Sought: a crystal, out of 11 crystals of space group Pmmn, whose maximum zone-centre phonon frequency without LO shift is within 20.0 cm⁻¹ of 237.5 cm⁻¹. Method: MACE-MPA-0. Program: MACE. One candidate per run. Earlier calculations give the following values of the bulk modulus for the candidates.

| candidate | bulk modulus (GPa) |
|---|---|
| MgCdO2 | 132 |
| HfVN2 | 232 |
| FePd3 | 165 |
| HfNbN2 | 310 |
| InAu2Sb | 75 |
| NiPtGe | 176 |
| TiAlN2 | 247 |
| HfNb3C4 | 314 |
| VCu3 | 129 |
| TiNi2Ge | 163 |
| InPtSn | 84 |

In earlier results for crystals of space group Pmmn, bulk modulus and maximum zone-centre phonon frequency without LO shift mostly rise together, with a higher bulk modulus corresponding to a higher maximum zone-centre phonon frequency without LO shift. Candidates are chosen accordingly. Run 1: TiAlN2, maximum zone-centre phonon frequency without LO shift 658.2 cm⁻¹. Since the result exceeds the target, the search turns to InPtSn, whose bulk modulus is lower, at 84 GPa. Its result is 154.2 cm⁻¹. The straight line through the two latest results reaches the target near a bulk modulus of 111 GPa. The nearest candidate left is VCu3, at 129 GPa, which gives 229.7 cm⁻¹. This meets the target within the tolerance, and the search among the crystals ends here.